# Finding the biaxial strain in the (11-20) plane that gives NiAuPdSn (P3m1) its wanted density

For NiAuPdSn (P3m1), we search for the biaxial strain in the (11-20) plane that yields a density of 10.89 g/cm³ within 0.02 g/cm³, running PET-MAD-S 1.6 calculations in UPET. Only the settings -2.4, -1.2, 0, +1.2 and +2.4 % enter the calculations, so the answer must come from among them.

At -2.4 %, the first calculation yields 11.15 g/cm³. The search now has a value that is too high. Because stretching a crystal usually lowers its density, it turns to -1.2 %, and this run produces 11.05 g/cm³. The linear estimate from the last two runs points to about +0.7 %. We run the nearest available setting, +1.2 %, and obtain 10.90 g/cm³. This meets the target of 10.89 g/cm³ within the tolerance, so no further runs are needed.